# Matching a required ionisation energy within films that contain lead

Among 8 films that contain lead, we look for one whose ionisation energy equals 4.99 eV within 0.01 eV. PySCF calculates the ionisation energy at the LDA level for one candidate at a time. A prior PBE relaxation fixes the structures used here. The following table gives the band gap of the candidates, taken from earlier calculations.

\begin{tabular}{lrrr}
\hline
candidate & crystal structure & film & band gap (eV) \\
\hline
GeSn2Pb(11-20) & P3m1 & 4.6 Å & 0.25 \\
PbTe(001) & rock salt & 13.1 Å & 1.03 \\
SnPb2Se2S(11-20) & P3m1 & 8.6 Å & 0.89 \\
Pb4SeS3(10-10) & R-3m & 6.2 Å & 0.38 \\
Pb3Te2Se(10-10) & P-3m1 & 11.8 Å & 0.40 \\
Pb2TeS(11-20) & R-3m & 4.4 Å & 1.41 \\
SnPbSeS(11-20) & R3m & 8.5 Å & 0.93 \\
CsPbBr3(100) & I4/mcm & 16.6 Å & 2.15 \\
\hline
\end{tabular}

Among films that contain lead, those with a larger band gap mostly have a higher ionisation energy, according to earlier results. We use this to choose the next candidate.

First, SnPbSeS(11-20) yields 4.87 eV.

That is too low, so the next candidate has a larger band gap: PbTe(001), at 1.03 eV. It gives 4.99 eV.

That value meets the target, which identifies this crystal and ends the search.